# Finding the biaxial strain in the (001) plane that gives Co4NiSi10 (Immm) a chosen in-plane stress

We want to find the biaxial strain in the (001) plane at which Co4NiSi10 (Immm) has an in-plane stress of -5.81 GPa, with a tolerance of 0.50 GPa. To do this, we run MACE-MPA-0 calculations in MACE 0.3.16 at several settings. Keep in mind that the search is limited to the settings -1.6, -0.8, +0.8 and +1.6 %, because runs can only be carried out at these.

A first run at +0.8 % returns 2.58 GPa.

The result so far is too high. Since more stretching needs more tensile stress, the next setting should lie on the side that corrects this, so we ran -0.8 %, which gave -2.83 GPa.

The last two runs define a straight line, and it meets the target at about -1.68 %. Since -1.6 % is the nearest setting we can use, we run there and find -5.91 GPa.

This result meets the target within the tolerance, so we stopped the search at this point.